We look for the pressure at which AlAgO2 (R3m) has a lattice parameter c of 18.2797 Å, within 0.0080 Å, and run PET-OMat-S calculations in UPET to find it. The workflow accepts only 0, 1.5, 3 and 4.5 GPa as settings, so the answer has to come from this list.

At 0 GPa, the first calculation yields 18.3400 Å.

So far the result is too high. We know that pressure usually shortens the lattice parameters, so the next run uses 3 GPa and gives 18.2248 Å.

Fitting a straight line to the last two runs puts the target near 1.6 GPa. We take 1.5 GPa, the closest setting, which yields 18.2806 Å.

The result falls within the tolerance, and we stop after three runs.